The aim here is to find the biaxial strain in the (001) plane at which the minimum direct gap of SrO (rock salt) comes to 6.733 eV, within 0.020 eV. Each step is a GLLB-SC calculation run in GPAW 26.7.0. Before these calculations, the structures were relaxed using PBEsol, which is not the method used for the values here. Since calculations could be done at -3, -2, -1 and 0 % only, the question must be answered among these values.

At 0 %, the starting point, the result is 6.947 eV. Starting from the end of the range gave a value that was too high. That leaves settings on one side only. With −2 % the result is 6.732 eV. This lies within the tolerance, so 6.733 eV counts as reached after two runs in total. If we interpolate between the runs, we find that precisely 6.733 eV corresponds to about −1.99 %.